Which of 17 films with (11-20) faces has a surface energy of 1.0 J/m², within 0.1 J/m²? The surface energy is calculated with PBEsol in GPAW 26.7.0, one candidate at a time.

Earlier calculations give the mean nearest-neighbour distance for each candidate. The values are listed below.

```
candidate         crystal structure    film  mean nearest-neighbour distance (Å)
Al2Co(11-20)                  P-3m1   5.5 Å                                 2.37
Cd2TeS(11-20)                   R3m   8.7 Å                                 2.55
CdPbTe2(11-20)                 R-3m   6.6 Å                                 2.90
NaLi5P2(11-20)                 P3m1   6.5 Å                                 2.50
CaCdAsBr(11-20)               P-6m2   7.2 Å                                 2.69
AlInO3(11-20)                   R3m  11.4 Å                                 1.90
InAuPdSn(11-20)                P3m1   8.4 Å                                 2.69
Nb2CN(11-20)                   P3m1   4.9 Å                                 1.99
GaAs(11-20)                wurtzite   6.0 Å                                 2.45
CoCu(11-20)                    R-3m   4.9 Å                                 2.37
AlGaInAs3(11-20)               P3m1   4.1 Å                                 2.44
GaInAs2(11-20)                  R3m   4.2 Å                                 2.46
MoSi3C4(11-20)                 P3m1   6.2 Å                                 1.84
Al2InAsP2(11-20)               P3m1   6.0 Å                                 2.39
Ga13C2(11-20)                  R-3m   7.6 Å                                 2.19
Al3NiCu(11-20)                 P3m1   6.1 Å                                 2.41
ZnSiN2(11-20)                   R3m   6.1 Å                                 1.75
```

Earlier results for films with (11-20) faces show that a larger mean nearest-neighbour distance mostly goes with a lower surface energy. This guides the choice among these candidates. For the first candidate, GaInAs2(11-20), the surface energy is 0.5 J/m². The result is below the target, so we pick a crystal with a smaller mean nearest-neighbour distance. This is Ga13C2(11-20), with 2.19 Å. It yields 1.0 J/m². This crystal is the one we were looking for. The search ends after two runs.